The search concerned 10 crystals that contain barium. A refractive index of 1.801, with a tolerance of 0.030, was to be found, and the candidates were calculated one at a time at the PBE level with Quantum ESPRESSO 7.5. For each candidate, the band gap was determined in earlier calculations. These values are listed in the following table.

| candidate | structure | band gap (eV) |
|---|---|---|
| Ba2YBiO6 | Fm-3m | 1.956 |
| BaTi2PbO6 | Amm2 | 2.543 |
| BaSb2O6 | P-31m | 2.838 |
| Ba2LaNbO6 | Fm-3m | 3.075 |
| BaNa2MgP2O8 | P-3 | 5.020 |
| Ba2LuNbO6 | Fm-3m | 3.015 |
| Ba2ScNbO6 | Fm-3m | 2.720 |
| BaSrCl4 | P4/mmm | 5.118 |
| BaBr2 | fluorite | 4.537 |
| Ba2NF | P-3m1 | 1.582 |

The selection is guided by earlier results for crystals that contain barium, in which a larger band gap mostly went with a lower refractive index.

The first candidate was BaSb2O6, for which a refractive index of 1.877 was obtained. The value exceeds the target. Accordingly, Ba2LaNbO6, whose band gap is larger at 3.075 eV, was calculated next and yielded 2.193. Against expectation, the value for Ba2LaNbO6 lies further from the target. Evidently the band gap does not determine the outcome alone. The search was continued. A result above the target was obtained, so BaBr2 was selected, having a larger band gap of 4.537 eV. The calculation gave 1.798. This crystal is therefore the one that was sought, and the search is ended.